# Finding a wanted volume per atom among crystals that contain boron

Among 12 crystals that contain boron, I wanted to find one with a volume per atom of 10.88 Å³, allowing 0.40 Å³. Rather than calculating all of them, I computed the volume per atom with PBE in VASP for one candidate after another.

The table below gives the mean atomic mass of every candidate, which was known before the search began.

```
candidate   structure  mean atomic mass (u)
BF          CsCl type                  14.9
Ru3B2          P6/mmm                  65.0
Si3B4             P-1                  18.2
Mn3B4            Immm                  29.7
AlSiB           P-6m2                  22.0
B6Br            Pm-3m                  20.7
B6C            P4/mmm                  11.0
InB3       Cu3Au type                  36.8
Ti2OsB2        P4/mmm                  61.5
AlB2H2           Cmmm                  10.1
TiB2            F-43m                  23.2
YB           P6_3/mmc                  49.9
```

My choice is guided by earlier results for crystals that contain boron, in which those with a higher mean atomic mass mostly also show a larger volume per atom. I began with AlB2H2, for which the volume per atom comes out as 7.53 Å³. The result is below the target. Moving to a higher mean atomic mass, I took AlSiB, at 22.0 u, which gives 13.53 Å³. From the last two results, a linear estimate gives a mean atomic mass of about 16.7 u for the target. The candidate left with the closest mean atomic mass is Si3B4 (18.2 u), and it gives 12.90 Å³. As the value is too high, I went on to B6C, whose mean atomic mass of 11.0 u is lower. The calculation gives 6.94 Å³. A linear estimate from the last two results places the target near a mean atomic mass of 15.8 u. The closest remaining candidate is BF (14.9 u), which gives 10.96 Å³. This is the crystal I was looking for, so the search ends here, after five runs.